# The volume per atom of YSc3Al2N6 (Cm) as a function of strain along [001] under uniaxial stress

This section locates, by PBE calculations in VASP, the strain along [001] under uniaxial stress for which the volume per atom of YSc3Al2N6 (Cm) equals 11.46 Å³ within 0.01 Å³. Calculations are available only at -1.5, -1, -0.5 and 0 %.

The calculation at -1.5 %, the starting point, gives 11.43 Å³. The value so far is too low. Since stretching a crystal usually gives it more volume, the next run used -1 %, which gave 11.46 Å³. The result meets the target of 11.46 Å³ within the tolerance, ending the search after two runs.